The aim is to find, among 11 crystals that contain gallium, one with a maximum zone-centre phonon frequency without LO shift of 643 cm⁻¹, to within 10 cm⁻¹. The maximum zone-centre phonon frequency without LO shift is calculated with PET-OMAD-S in UPET 0.3.1, one candidate at a time. Earlier calculations give the following bulk modulus for each candidate.

\begin{tabular}{lr}
\hline
candidate & bulk modulus (GPa) \\
\hline
Al2GaInSb4 (Pmm2) & 48.07 \\
AlGa2Sb3 (I-4m2) & 48.36 \\
Sc5GaP6 (P4/mmm) & 95.13 \\
Ga2AsP (I-42d) & 70.99 \\
GaCuTeS (I2\_12\_12\_1) & 64.50 \\
LiGaSe2 (I-42d) & 37.37 \\
Ga6Sb3AsP2 (Pmm2) & 58.77 \\
Y2Sc2GaN5 (I4/mmm) & 174.63 \\
Ga2BP3 (I-4m2) & 101.90 \\
Al2GaInN4 (P-42m) & 173.52 \\
YGa2N3 (I-4m2) & 147.78 \\
\hline
\end{tabular}

Among crystals that contain gallium, a higher bulk modulus has mostly gone with a higher maximum zone-centre phonon frequency without LO shift in earlier results. The choice follows this.

The first candidate is GaCuTeS, with a maximum zone-centre phonon frequency without LO shift of 295 cm⁻¹. Too low, so the search moves to a higher bulk modulus and takes Al2GaInN4, with 173.52 GPa. The result is 668 cm⁻¹. The last result is too high, so a crystal with a lower bulk modulus comes next: YGa2N3, at 147.78 GPa. It gives 637 cm⁻¹. Close enough to 643 cm⁻¹, so this crystal is the one looked for.